## A target maximum gap near the Fermi level among lithium-doped crystals

Among 11 lithium-doped crystals, I looked for one with a maximum gap near the Fermi level of 7.7 eV, within 0.2 eV. I calculated the maximum gap near the Fermi level with r2SCAN in VASP, one candidate at a time. From earlier calculations I already have the distance to the site's neighbours of every candidate. They are listed here:

| candidate | crystal structure | defect | mean distance to neighbours (Å) |
|---|---|---|---|
| MgCdHgTe3 | P3m1 | Li-doped, cell of 24 atoms | 2.737 |
| NaNbS2 | P6_3/mmc | Li-doped, cell of 32 atoms | 2.723 |
| MgZnO2 | R-3m | Li-doped, cell of 32 atoms | 2.144 |
| Mg2Cd3Te5 | R3m | Li-doped, cell of 30 atoms | 2.756 |
| GaN | zinc blende | Li-doped, cell of 32 atoms | 2.059 |
| Mg3ZnO4 | Pm-3m | Li-doped, cell of 32 atoms | 2.137 |
| Sr2MgSO6 | Fm-3m | Li-doped, cell of 40 atoms | 2.120 |
| Na2Ta4O11 | R-3c | Li-doped, cell of 34 atoms | 2.541 |
| Na2MgC2O6 | R-3 | Li-doped, cell of 44 atoms | 2.381 |
| BeO | P4_2/mnm | Li-doped, cell of 32 atoms | 1.832 |
| Mg2Sn3O8 | P6_3mc | Li-doped, cell of 26 atoms | 2.189 |

I chose candidates using a trend from earlier results for lithium-doped crystals. Within this group, a larger distance to the site's neighbours is mostly accompanied by a smaller maximum gap near the Fermi level. First I calculated Li-doped GaN and got 2.0 eV. That is too low, so I moved to a crystal with a smaller distance to the site's neighbours: Li-doped BeO, at 1.832 Å. It gave 7.7 eV. That matches the target of 7.7 eV within the tolerance, which makes this crystal the one sought. The search took two runs.